Target: a lattice parameter b of 8.16 Å for Al2Ga2SbAs3 (Fmm2), within 0.01 Å. Setting varied: pressure. Method: PET-MAD-S 1.6 in UPET. Only the settings 0, 1, 2, 3 and 4 GPa can be used here, so any value in between has to be judged from these runs.

The first run, at 0 GPa, gives 8.20 Å. The current value is too high, and pressure usually shortens the lattice parameters. This points to 2 GPa as the next setting. The run gives 8.12 Å. A linear estimate from the last two runs puts the target near 1.0 GPa. We run at 1 GPa, the closest available setting, and get 8.16 Å. This falls inside the tolerance, so no further runs are needed. In total the search took three runs.